The question addressed is at which share of Al replaced by Ga the volume per atom of AlH3 (Fd-3m) reaches 11.494 Å³, within 0.040 Å³. This is answered by PBEsol calculations in ABINIT 10.8.3. The runs are limited to 0, 25, 50, 75 and 100 %, and no other settings can be calculated.

A first run was made at 25 %, giving 11.688 Å³. The result is too high. Since one run does not show which way to go, a second run was made at 50 %, giving 11.895 Å³. The linear estimate based on the last two runs is about 2 %. Since 0 % is the nearest available setting, it was chosen, giving 11.473 Å³. The result lies within the tolerance of the target, and no further runs are made. In total, three runs were required.